Which of these 12 crystals of space group R3m has a minimum direct gap of 4.488 eV, within 0.200 eV? We calculate the minimum direct gap one candidate at a time, using r2SCAN in VASP.

Earlier calculations give the mean nearest-neighbour distance of each candidate:

| candidate | mean nearest-neighbour distance (Å) |
|---|---|
| B7Sb3P4 | 2.03 |
| RbBrO3 | 1.95 |
| Ga3InN4 | 1.96 |
| B5Sb2P3 | 2.01 |
| NaCNO | 1.50 |
| AlGaIn3As5 | 2.53 |
| Ba2AuN | 2.93 |
| InBN2 | 1.70 |
| NaHO | 1.37 |
| ScBN2 | 1.70 |
| ZnAlSbS | 2.42 |
| InCdPS | 2.54 |

Earlier results on crystals of space group R3m are used here. In that group, the minimum direct gap is mostly smaller where the mean nearest-neighbour distance is larger. The first run is on Ga3InN4. It gives 0.910 eV. The value falls short. A crystal with a smaller mean nearest-neighbour distance should help. NaHO, at 1.37 Å, gives 4.390 eV. The target was 4.488 eV. This crystal meets it, so the search stops.